### A target band gap among crystals that contain gallium

To find which of 10 crystals that contain gallium reaches a band gap of 0.24 eV within 0.06 eV, the candidates are calculated one by one with LDA in VASP 6.6.1. Before these calculations, all structures were relaxed with PBEsol. For all candidates, the known mean atomic mass is given in the following table.

| candidate | mean atomic mass (u) |
|---|---|
| GaAgSeS (P-4) | 72.2 |
| AlGaW6 (Pm-3) | 150.0 |
| Al6GaP7 (R3m) | 32.0 |
| Ga2In3As5 (Imm2) | 85.9 |
| AlGa2In2P5 (R3m) | 55.1 |
| AlGaInP3 (C222_1) | 50.7 |
| AlGa3SbAs3 (Pm) | 72.8 |
| Ti2AlGa (Cmmm) | 48.1 |
| GaIn3Te3Se (P1) | 109.5 |
| ZnGa4Ni (C2/m) | 67.2 |

Within crystals that contain gallium, earlier results show that the band gap is mostly smaller where the mean atomic mass is higher. This tendency guides the selection. A first calculation for AlGaInP3 yields 1.44 eV. The result is too high, so the next candidate should have a higher mean atomic mass: GaIn3Te3Se, at 109.5 u, which gives 0.00 eV. From a straight line through the last two points, a mean atomic mass of about 99.7 u should meet the target. The nearest candidate left is Ga2In3As5, at 85.9 u, giving 0.00 eV. The result is too low, so the next candidate should have a lower mean atomic mass: GaAgSeS, at 72.2 u, which gives 0.46 eV. The last two results, joined by a straight line, point to a mean atomic mass of about 78.8 u. With 72.8 u, AlGa3SbAs3 comes closest of the remaining candidates. Its result is 0.21 eV. This crystal is therefore the one that was sought.